Finding the crystal among sheets that contain sulfur with the wanted electron affinity

The task is to pick out, from 9 sheets that contain sulfur, one with an electron affinity of 4.70 eV within 0.06 eV. The candidates are calculated singly with PBE in GPAW. The crystal structures were relaxed beforehand with PBE+D3(BJ). Earlier calculations already give the band gap of each candidate, listed below.

```
candidate	form	band gap (eV)
Cu2WS4	single layer	1.607
ZrHf3Se4S4	single layer	0.586
PtS2	parallel, S over Pt	1.160
WMoSe2S2	single layer	1.546
WMoS4	single layer	1.780
Hf3TiSe7S	single layer	0.377
W2MoS6	single layer	1.821
ZrS2	4 layers	0.888
HfTiSe2S2	single layer	0.000
```

Among sheets that contain sulfur, a larger band gap has mostly gone with a smaller electron affinity in earlier results, so that is our guide here.

The search opens with Hf3TiSe7S. Its electron affinity is 5.17 eV.

The value is too high, so we went for ZrS2, which has a larger band gap of 0.888 eV. It gives 5.42 eV.

With ZrS2, the value went the wrong way. So the band gap is only part of the picture, and we continue. To bring the value down to the target, we chose a crystal with a larger band gap, namely Cu2WS4 at 1.607 eV. The result is 4.06 eV.

Drawing a straight line through the two latest results, the target should sit at a band gap of roughly 1.269 eV. Among those left, PtS2 is nearest at 1.160 eV. Its result is 4.71 eV.

This crystal meets the target of 4.70 eV, which completes the search.